A maximum gap near the Fermi level of 1.5 eV, within 0.1 eV, is the target for a search among 8 point defects in crystals that contain nitrogen. The calculations use PBEsol in SIESTA 5.4.2, one candidate after another.

The change in volume per atom of each candidate is known from earlier calculations and is listed below.

```
candidate  crystal structure                                                                defect  change in volume (%)
SiC2N4                 Pn-3m                                            Ge-doped, cell of 56 atoms                 −7.09
Ge3N4                  I-43d                                                              16.7% In                  7.31
SiGe5N8                   Pm                                            Ga-doped, cell of 28 atoms                  0.86
Sc5Al2N7               I-4m2                                                               14.3% C                  2.23
Li5NCl2                 R-3m                                             O-doped, cell of 32 atoms                  0.36
ZnSiN2                   R3m  Ga-doped, −1.6% biaxial strain in the (0001) plane, cell of 28 atoms                  0.59
Li4NF                 I4_1/a                                             O-doped, cell of 48 atoms                  0.64
Sc3In2N5                C2/m                                            Ca-doped, cell of 30 atoms                  1.56
```

The search is guided by a trend seen in earlier results for point defects in crystals that contain nitrogen: where the change in volume per atom is larger, the maximum gap near the Fermi level is mostly smaller.

Starting with Sc5Al2N7 with 14.3% C, the result is 0.4 eV.

To raise the result, a crystal with a smaller change in volume per atom is taken: Ge-doped SiC2N4 (−7.09 %). Its result is 2.5 eV.

Since the value lies above the target, O-doped Li5NCl2 is chosen next for its larger change in volume per atom of 0.36 %. It yields 2.1 eV.

To lower the result, a crystal with a larger change in volume per atom is taken: Ca-doped Sc3In2N5 (1.56 %). Its result is 1.5 eV.

The result lies within the tolerance, so this crystal is the one sought. The search took four runs.